A search of point defects in crystals that contain bismuth for a given change in volume per atom

The task is to find a crystal with a change in volume per atom of -1.7 %, within 0.1 %, among 13 point defects in crystals that contain bismuth. The change in volume per atom of each candidate is computed separately with MACE-MPA-0+D3(BJ) in MACE. For each candidate, the distance to the site's neighbours from earlier calculations is:

| candidate | crystal structure | defect | mean distance to neighbours (Å) |
|---|---|---|---|
| Cs2AgBiBr6 | Fm-3m | K-doped, cell of 40 atoms | 2.9470 |
| BiSb2Te3 | P3m1 | Cl-doped, cell of 36 atoms | 2.9862 |
| Y2NiPdBi2 | R3m | Cu-doped, cell of 24 atoms | 2.8425 |
| Bi2SO5 | Aem2 | Sn-doped, cell of 32 atoms | 2.4639 |
| PbBi2Sb2Te7 | P3m1 | Cd-doped, cell of 36 atoms | 3.0659 |
| KBiF6 | P4_2/mcm | Si-doped, cell of 32 atoms | 1.7116 |
| Bi2Sb4Te9 | P-1 | Se-doped, cell of 30 atoms | 2.8792 |
| BiI | C2/m | Si-doped, cell of 24 atoms | 2.7771 |
| BiSb3Te5S | R3m | Se-doped, cell of 40 atoms | 2.8381 |
| Bi2S2O | P4/nmm | 25% P | 2.5204 |
| Bi3TeSe2 | P3m1 | 25% Cl | 2.9604 |
| Bi2SeO2 | I4/mmm | 20% Te | 3.5663 |
| Bi2Te2S | R-3m | As-doped, cell of 35 atoms | 2.9019 |

Among point defects in crystals that contain bismuth, a larger distance to the site's neighbours mostly goes with a larger change in volume per atom, according to earlier results. The search uses this rule.

The first candidate is Bi2SeO2 with 20% Te. Its change in volume per atom comes out as 1.5 %. The value exceeds the target, so the choice moves to a smaller distance to the site's neighbours. Si-doped BiI (2.7771 Å) gives -1.7 %. Since this agrees with the target -1.7 %, the crystal sought has been found.